## HfN (NiAs type): finding the biaxial strain in the (0001) plane that gives the wanted strain normal to the plane

Here we look for a biaxial strain in the (0001) plane that brings the strain normal to the plane of HfN (NiAs type) to -0.390 %. The tolerance is 0.040 %. The runs use PBE in Quantum ESPRESSO. Keep the available settings in mind. They are -1, -0.5, +0.5 and +1 %, and nothing in between.

Our first setting is -1 %. It gives 0.463 %.

With the value too high, we look to what we know: a crystal that is stretched in a plane usually gets thinner across it. This points to +0.5 %, which gives -0.212 %.

Using a straight line through the last two runs, we expect the target near +0.90 %. The closest setting is +1 %, and it gives -0.416 %.

This is close enough to the target of -0.390 %, and we stop after three runs.